# Finding the share of Ti replaced by Zr at which HfTi3O8 (C222) reaches a target density

The share of Ti replaced by Zr is sought at which the density of HfTi3O8 (C222) reaches 5.689 g/cm³, within 0.020 g/cm³. This is answered by calculations with PBEsol in VASP. Calculations can be carried out at 0, 33.3, 66.7 and 100 %, and at no other settings.

The first run is made at 33.3 %. It gives 5.389 g/cm³. Too low a value is obtained. One run does not show the direction. A second run is therefore made at 0 %, with 5.209 g/cm³.

The last two runs are joined by a straight line. It meets the target at about 89 %. At 100 %, the nearest setting, 5.691 g/cm³ is found. With this, the tolerance is met after three runs. No further runs are made.